We want to find which of 15 crystals that contain aluminium has a density of 5.27 g/cm³, within 0.10 g/cm³. We calculate the density for one candidate at a time with PBEsol in VASP.

Each candidate comes with a known mean atomic mass, listed in the table below.

\begin{tabular}{lr}
\hline
candidate & mean atomic mass (u) \\
\hline
Al3InAs4 (P2/m) & 61.9 \\
LaMg2Al3 (P6/mmm) & 44.7 \\
Al2Ga2Bi2SbP (C2) & 95.5 \\
YScAl2N4 (P1) & 30.5 \\
AlSbO4 (I-4) & 35.5 \\
Al6AsN5 (Pm) & 25.6 \\
Al2CoNi (Cmmm) & 42.9 \\
Al4Bi3As (P-4m2) & 101.2 \\
AlB2As3 (I-4m2) & 45.6 \\
AlB3As4 (P-43m) & 44.9 \\
Al6CoNi2 (I4/mmm) & 37.6 \\
Al5Ga5C6N2 (P3m1) & 32.4 \\
Al2CuPd (P-3m1) & 56.0 \\
Al7NiPt2Ru4 (P4mm) & 74.4 \\
Al2ClF5 (I4/mmm) & 23.1 \\
\hline
\end{tabular}

Among crystals that contain aluminium, a higher mean atomic mass mostly goes with a higher density, according to earlier results. This guides which candidate I pick next.

The first candidate is AlSbO4, and its density is 3.08 g/cm³. To raise the result, we look for a crystal with a higher mean atomic mass. Al3InAs4, at 61.9 u, gives 5.31 g/cm³. This matches 5.27 g/cm³ within the tolerance, so the search ends here after two runs.